The task is to find the strain along [11-20] under uniaxial stress at which the volume per atom of MoN (NiAs type) reaches 10.324 Å³, within 0.010 Å³. We answer this with PBE calculations in CP2K 2026.2. Runs can only be done at the following settings: 0, +1.5, +3 and +4.5 %.

We start at +4.5 % and get 10.401 Å³. A value that is too high has to be corrected, and because stretching a crystal usually gives it more volume, the correction means going to +1.5 %. That run gives 10.250 Å³. The linear estimate from the last two runs is about +3.0 %. At +3 %, the nearest available setting, we get 10.327 Å³. With 10.327 Å³ at +3 %, we are within tolerance, so the search ends here after three runs.

Below is the full list of runs, kept in the order in which they were made.

```
strain (%)  volume per atom (Å³)
4.5                       10.401
1.5                       10.250
3                         10.327
```